The task is to find which of 14 crystals of space group P-4m2 that contain sulfur has a formation energy of −0.28 eV/atom, to within 0.05 eV/atom. The formation energy is calculated for one candidate at a time with PBEsol in Quantum ESPRESSO. The table below lists the volume per atom of every candidate, as obtained in earlier calculations.

| candidate | volume per atom (Å³) |
|---|---|
| Zn6Te5S | 26.33 |
| Cd4Se3S | 27.35 |
| KLiH2S2 | 19.26 |
| Cd2SeS | 26.48 |
| In2CuAgS4 | 22.20 |
| Cd2TeS | 29.31 |
| Pb2SeS | 36.81 |
| ZrHf3S8 | 19.86 |
| Zn2SeS | 20.69 |
| Hg4Se3S | 28.03 |
| Y2Ni2S3O3 | 14.53 |
| ZnCd2HgS4 | 23.44 |
| Zr3HfS8 | 19.95 |
| Hg2SeS | 27.13 |

Among crystals of space group P-4m2 that contain sulfur, a larger volume per atom has generally gone with a higher formation energy in earlier results, and the search is steered accordingly.

1. The first candidate is ZrHf3S8, with a formation energy of −1.41 eV/atom.
2. The value falls short of the target. We therefore moved to Pb2SeS, whose volume per atom is larger at 36.81 Å³, and obtained −0.29 eV/atom.

This is the crystal sought, and the search ends after two runs.